### Finding the biaxial strain in the (11-20) plane that gives Ag2Au3Pd4Sn3 (P-3m1) the wanted in-plane stress

Using VASP with r2SCAN, I searched for the biaxial strain in the (11-20) plane at which the in-plane stress of Ag2Au3Pd4Sn3 (P-3m1) comes to 2.28 GPa, within 0.30 GPa. The settings we could run are -2.4, -1.2, +1.2 and +2.4 %. Nothing in between was computed.

First run at −1.2 %: −1.81 GPa. The value so far is too low. Since more stretching needs more tensile stress, the next run goes to +1.2 %, which gives 1.32 GPa. The last two runs, joined by a straight line, hit the target at roughly +1.9 %. +2.4 % is the nearest setting I can use, and it gives 2.40 GPa. Close enough to the target of 2.28 GPa. Done after three runs.